For ScNbGe2O8 (I-4), we look for the strain along [001] under uniaxial stress that gives a minimum direct gap of 3.000 eV within 0.006 eV, using PBEsol calculations in GPAW 26.7.0. The setup permits runs at -1, 0, +1 and +2 %. No intermediate or further settings enter the calculation.

Starting at 0 %, we find 2.966 eV. We are below the target and do not yet know the direction, so we probe −1 %. The result is 2.927 eV. A straight line through the two latest runs points to about +0.9 %. The closest available setting, +1 %, returns 3.003 eV. This is close enough to the target of 3.000 eV, and the protocol ends after three runs.